Which of 10 crystals of space group R-3m that contain sulfur has a mean nearest-neighbour distance of 3.0208 Å, within 0.0200 Å? The mean nearest-neighbour distance is calculated for one candidate at a time with PET-OMat-S in UPET 0.3.1.

The mean atomic mass of each candidate is already known and is listed below.

```
candidate,mean atomic mass (u)
In2SN,69
MoSn3S8,59
KLaS2,61
SnPb4Se3S2,125
Ag2SeS,82
Li4SeS,23
ScTlS2,78
AuBiS2,118
Zr3PtS8,60
CsCrS2,62
```

Earlier results for crystals of space group R-3m that contain sulfur show that those with a higher mean atomic mass mostly have a larger mean nearest-neighbour distance. The next candidate is chosen with this in mind.

Starting with ScTlS2, the calculated mean nearest-neighbour distance is 2.7635 Å.

To bring the value up, the next candidate should have a higher mean atomic mass. The choice is AuBiS2, at 118 u, which gives 2.7821 Å.

The result is below the target. The search therefore moves to a crystal with a higher mean atomic mass, SnPb4Se3S2 (125 u), which gives 3.0279 Å.

The search is complete after three runs, because this crystal matches the target within the tolerance.